At what pressure is the density of AlInTe3 (P6_3/mmc) equal to 6.037 g/cm³, within 0.030 g/cm³? PBE+D3(BJ) calculations in VASP give the answer. Runs are possible only at the following settings: 0, 2, 4 and 6 GPa.

At 0 GPa the result is 5.610 g/cm³.

The current value is too low. It is known that pressure raises the density. This points to 4 GPa, and the run there gives 6.029 g/cm³. That result is close enough to 6.037 g/cm³. The search stops after two runs.